Calculations with MACE-MPA-0+D3(BJ) in MACE 0.3.16 are used to determine the share of Cl replaced by Br at which ZrHfCl8 (P2) attains a volume per atom of 30.483 Å³, to within 0.200 Å³. Runs are possible at no settings other than 0, 25, 50, 75 and 100 %, so the question can be answered only to within the spacing of this set.

At 75 %, the starting point, the result is 31.065 Å³. The value is above the target, and a single run leaves open which way to go. A further run is therefore made at 25 %, with the result 29.118 Å³.

Taking the last two results as lying on a straight line gives an estimate of about 60 % for the target. The closest setting available is 50 %, where the calculation gives 30.111 Å³. No available setting gives a result within the tolerance. The target 30.483 Å³ falls between the results for the neighbouring settings 50 % and 75 %, yet both remain too far from it. Of these, 50 % comes closest, at 30.111 Å³. Interpolating linearly between them, the target would be reached near 60 %.